**Search for a given minimum direct gap in crystals that contain arsenic**

Which of 11 crystals that contain arsenic reaches a minimum direct gap of 2.10 eV, within 0.06 eV? optB88-vdW calculations in VASP test one candidate at a time. The structures were relaxed beforehand with PBEsol, a different method.

Each candidate's mean atomic mass is known beforehand and listed below.

\begin{tabular}{lrr}
\hline
candidate & structure & mean atomic mass (u) \\
\hline
Al2AsP & P3m1 & 40.0 \\
TaNbAs2O8 & Pm & 46.0 \\
Al5As3P2 & R3m & 42.2 \\
Ga5As3P2 & R3m & 63.5 \\
Li3AsO4 & Pmn2\_1 & 20.0 \\
AlInAsP & Pmn2\_1 & 61.9 \\
Al2In3SbAs4 & Cm & 82.0 \\
AlGa3As2P2 & P3m1 & 56.0 \\
GaAlAs2 & R3m & 61.6 \\
Al5InAs6 & Pmm2 & 58.3 \\
Li7VAs4 & C2/c & 33.3 \\
\hline
\end{tabular}

For crystals that contain arsenic, earlier results suggest that the minimum direct gap is mostly smaller where the mean atomic mass is higher, so the choice follows the mean atomic mass. Al2AsP comes first. Its minimum direct gap is 2.23 eV. To come down, the next choice is Al5As3P2, whose mean atomic mass of 42.2 u is higher. It gives 2.13 eV. This crystal is the one the search was looking for.